The task is to locate the biaxial strain in the (001) plane at which Mg3ZnO4 (Pm-3m) reaches a bulk modulus of 183 GPa, with a tolerance of 1 GPa. Calculations were done with PBEsol in Quantum ESPRESSO. Only the following settings can be checked: -3, -2, -1 and 0 %.

Run 1 was made at 0 % and gave 166 GPa. Too low at the extreme setting means every candidate left lies on one side of it. The next run uses -2 % and returns 182 GPa. The result meets the target (183 GPa) within tolerance. Search complete.